One candidate at a time, LAK calculations in VASP give the ionisation energy of 11 films that contain gallium, with the aim of reaching 5.410 eV within 0.040 eV. Structural relaxation had been done earlier, with PBE.

The following table lists the band gap of each candidate, taken from earlier calculations.

```
candidate,crystal structure,film,band gap (eV)
Al3Ga3Bi2SbAs3(010),Cm,19.2 Å,0.606
Al2GaSb3(11-20),P3m1,8.8 Å,1.081
GaIn4Sb3As2(11-20),R3m,9.0 Å,0.984
AlGaIn2As4(010),Cm,10.5 Å,1.389
GaAlP2(11-20),R3m,9.7 Å,1.681
Ga2SbAs(11-20),P3m1,10.6 Å,1.081
GaInSb2(11-20),P3m1,9.1 Å,1.177
AlGaInP3(010),Cm,4.0 Å,2.476
Ga2In3As5(100),I-4m2,8.5 Å,1.256
AlGaO3(100),C2/m,17.7 Å,3.848
Ga3SbAs2(11-20),P3m1,8.4 Å,1.241
```

Among films that contain gallium, a larger band gap has mostly gone with a higher ionisation energy in earlier results, and the search uses this as a guide. AlGaO3(100) is calculated first. Its ionisation energy is 7.246 eV. This is above the target, and GaAlP2(11-20) is chosen next for its smaller band gap of 1.681 eV. It yields 5.961 eV. According to a straight line through the last two results, a band gap of about 0.752 eV should meet the target. The closest of the remaining crystals is Al3Ga3Bi2SbAs3(010), with 0.606 eV, which gives 4.344 eV. The last two results, joined by a straight line, point to a band gap of about 1.315 eV. Running Ga2In3As5(100) (1.256 eV), the nearest remaining, gives 5.164 eV. A straight line through the last two results puts the target at a band gap of about 1.451 eV. Of the candidates left, AlGaIn2As4(010) comes nearest (1.389 eV), and it gives 5.314 eV. Taken together, the results so far and the rule that guided the search place the band gap of the wanted crystal between 1.389 eV and 1.681 eV. None of the candidates still untried falls within that interval, so the search ends here after five runs. The closest result was that of AlGaIn2As4(010), at 5.314 eV.